The question here is which strain along [11-20] under uniaxial stress brings the uniaxial stress of Nb3SnPb2O9 (P-3m1) to -0.37 GPa within 0.10 GPa, and we address it with PBEsol in the unnamed plane-wave code. Only the settings -2, -1, +1 and +2 % were available for the calculations, and any answer must be drawn from them.

The search opens with a run at +1 %, which gives 0.61 GPa.

The value so far was too high. Because more stretching needs more tensile stress, the next run used -1 %, which gave -0.35 GPa.

That is close enough to the target of -0.37 GPa, and the search is complete after two runs.